On the choice of share of Te replaced by S for a given bulk modulus of Zn4Te3Se (P-43m)

At what share of Te replaced by S does Zn4Te3Se (P-43m) attain a bulk modulus of 55.9 GPa, to within 1.0 GPa? Calculations with PBEsol+D3(BJ) in SIESTA 5.4.2 are used to answer this. Within this study, a crystal can be evaluated at 0, 33.3, 66.7 and 100 % only.

The initial setting is 100 %. This gives 80.2 GPa. The first run lay at the limit of the available settings, and its value is too high. Of the settings left, 66.7 % is taken next. The result is 70.6 GPa. Although the change was in the right direction, the target was not reached. Continuing to 0 % yields 55.2 GPa. The target of 55.9 GPa is thereby met within the tolerance, and the search stops here. Interpolating between the calculated points, the setting for exactly 55.9 GPa is estimated at about 3.0 %.